Target lattice parameter a for ZrO2 (fluorite): a search over pressure

At which pressure does the lattice parameter a of ZrO2 (fluorite) reach 5.0750 Å, within 0.0020 Å? I answer this with PET-OMat-S calculations in UPET. Runs are available at 0, 1.5, 3 and 6 GPa and at no other settings.

My first run is at 0 GPa. It gives 5.1176 Å. My current result is too high, and pressure usually shortens the lattice parameters. I therefore chose 1.5 GPa and obtained 5.1068 Å. A straight line through the last two runs reaches the target at about 5.9 GPa. The nearest available setting is 6 GPa, which gives 5.0756 Å. This meets the target within the tolerance, which ends the search after three runs.